Which of the crystals that contain selenium has the wanted density

The target is a density of 3.075 g/cm³, within 0.200 g/cm³. The candidates are 13 crystals that contain selenium. They are calculated one after the other with PBEsol in the unnamed code.

The table lists the mean atomic mass of each candidate, which is already known:

```
candidate,structure,mean atomic mass (u)
Cd3Hg3Te3SeS2,Cm,122
SnPb4Se5,R-3m,134
Mg4CdSe2S3,R3m,46
MgCd2Se3,P3m1,81
Ge3SnSe8,C2,81
MgCdSe2,P-3m1,74
Ba2CoCu2Se2O2,I4/mmm,72
In2CuSbSe2,I-4m2,95
Be2Cd2Te3Se,C2,88
Hg4Te3Se,P-43m,158
CdSnSe2,P4/mmm,97
CoSe,NiAs type,69
Mg4TeSe2S,P3m1,52
```

For crystals that contain selenium, mean atomic mass and density mostly rise together in earlier results. A higher mean atomic mass thus points to a higher density. This rule is limited to crystals that contain selenium. The first candidate is Hg4Te3Se. Its density comes out at 7.941 g/cm³. The result is above the target, so we pick a crystal with a lower mean atomic mass. This is CoSe, with 69 u. It yields 8.227 g/cm³. CoSe does not follow the rule of thumb. Its result lies further from the target. The mean atomic mass is clearly not the only factor, and the search goes on. Since the result is too high, the next choice is Mg4CdSe2S3, with a lower mean atomic mass of 46 u. The calculation gives 3.162 g/cm³. Its result lies within the tolerance of the target value, 3.075 g/cm³. This crystal is the one sought.